I have 13 crystals of four elements to choose from and want one with an effective electron mass of 0.343 mₑ, within 0.030 mₑ. The effective electron mass is calculated with mBJ in VASP 6.6.1, candidate by candidate. The crystal structures used here had already been relaxed with PBE. I start from the minimum direct gap of each candidate, known from earlier calculations:

```
candidate    structure  minimum direct gap (eV)
Al2Ag2TeSe3         C2                     2.06
LuScSi2O7           C2                     6.06
Hf2SiPbO8        I-4m2                     3.18
Bi4PIO4           C2/m                     1.01
AlGa2InSb4          Pm                     0.34
LuYAl2O6         P-3m1                     5.69
AlGa2AsP2         P3m1                     2.25
AlGa2SbP2         P3m1                     0.48
AlGa2Cu3O6        C2/m                     1.46
SiSn2CO8            C2                     4.44
ZnAl4CdO8        F-43m                     4.91
Ba2TiPbO6        Fm-3m                     1.76
Y2ScAlO6        P4/mmm                     3.51
```

I choose the next candidate using a trend from earlier results: in crystals of four elements, a larger minimum direct gap mostly comes with a larger effective electron mass. The first candidate is LuScSi2O7. Its effective electron mass comes out as 5.385 mₑ. The result lies above the target. Next I take AlGa2InSb4, with a smaller minimum direct gap of 0.34 eV, and obtain 0.039 mₑ. A linear estimate based on the last two results points to a minimum direct gap of about 0.67 eV. With 0.48 eV, AlGa2SbP2 is the closest candidate left. It gives 0.136 mₑ. The result lies below the target. Next I take Bi4PIO4, with a larger minimum direct gap of 1.01 eV, and obtain 0.228 mₑ. The linear estimate from the last two results is a minimum direct gap of about 1.67 eV. Among the remaining crystals, Ba2TiPbO6 with 1.76 eV is nearest, and its result is 0.340 mₑ. This is the crystal I was looking for, so the search ends here.